Choosing the biaxial strain in the (111) plane that gives PbSe (rock salt) its target strain normal to the plane

We seek the biaxial strain in the (111) plane at which PbSe (rock salt) has a strain normal to the plane of -1.577 % (tolerance 0.200 %). The strain normal to the plane is calculated with PBE, using VASP. Only -2, -1, +1 and +2 % may be used as settings for the runs.

Starting at -2 %, the calculation gives 2.014 %. The value so far is too high. Since a crystal that is stretched in a plane usually gets thinner across it, the next setting to try is +1 %, which gives -1.009 %. A linear estimate from the last two runs puts the target near +1.6 %. We take the closest setting, +2 %, and obtain -2.025 %. Between the neighbouring settings +1 % and +2 % the result passes -1.577 %, but neither comes within the tolerance. The best available is +2 %, giving -2.025 %. Drawing a straight line between the two results, the target would be reached at about +1.6 %.